Goal: find the share of In replaced by Al at which the transverse speed of sound of InN (zinc blende) is 6.245 km/s, give or take 0.200 km/s. The calculations are done with PET-OMat-S in UPET. Only a fixed set of settings is available for runs, namely 0, 25, 50, 75 and 100 %.

At 50 %, the first calculation gives 3.871 km/s. The value is too low, but one run does not show the direction. We try 100 % next and get 6.278 km/s. This falls inside the tolerance, so the search is finished.